**Finding the biaxial strain in the (001) plane that gives TiCo (CsCl type) a target density**

Runs with PBEsol in GPAW 26.7.0 are used to find the biaxial strain in the (001) plane at which the density of TiCo (CsCl type) equals 6.872 g/cm³ within 0.010 g/cm³. Calculations are available only at the following settings: -3, -1.5, 0, +1.5 and +3 %.

At 0 %, the result is 6.965 g/cm³. The value so far is too high. Since stretching a crystal usually lowers its density, the next run moves to +3 %, which gives 6.850 g/cm³. With the target between the values at 0 % and +3 %, the setting +1.5 % is tried. It yields 6.877 g/cm³. With this value inside the tolerance, no further runs are needed.